The task is to find the thickness of a film with (11-20) faces at which Al2PN (P3m1) has a minimum direct gap of 1.52 eV. A deviation of 0.03 eV is allowed. Each run uses r2SCAN+rVV10 in the unnamed plane-wave code. The runs are limited to 5.2, 7, 8.7 and 10.5 Å.

The first run is at 7 Å. It gives 1.94 eV.

The value is too high. To find the direction, we try 8.7 Å. This gives 1.50 eV. The value lies within the tolerance. We stop after two runs.